The aim is to find, among 14 crystals of space group Pmmm, one whose Young's modulus is 329.2 GPa within 10.0 GPa. Candidates are done one at a time, with MACE-MPA-0 in MACE.

The candidates and their mean nearest-neighbour distances from earlier calculations are listed in the table.

```
candidate    mean nearest-neighbour distance (Å)
ZrHf3N4                                     2.25
AlFePdRh                                    2.62
Co2IrRuSi8                                  2.35
Fe5Ni4Pt                                    2.49
TiCoCu2                                     2.43
TiAlCoPt                                    2.61
V4CN3                                       2.03
Ni2RuMo                                     2.57
Zr2TiNbN4                                   2.21
Ge2Pb2Te3Se                                 3.08
Al6CoRh3Ru2                                 2.56
Cd2Co3Ni3C2                                 2.07
AuPd3Pt                                     2.80
Cd4Se3S                                     2.81
```

In crystals of space group Pmmm, mean nearest-neighbour distance and Young's modulus mostly move in opposite directions, according to earlier results. So a larger mean nearest-neighbour distance points to a lower Young's modulus. This guides the choice.

First comes Cd2Co3Ni3C2, with a Young's modulus of 176.4 GPa. The result is below the target, so a crystal with a smaller mean nearest-neighbour distance comes next. This is V4CN3, with 2.03 Å. Its result is 332.2 GPa. This crystal meets the target of 329.2 GPa. The search stops here.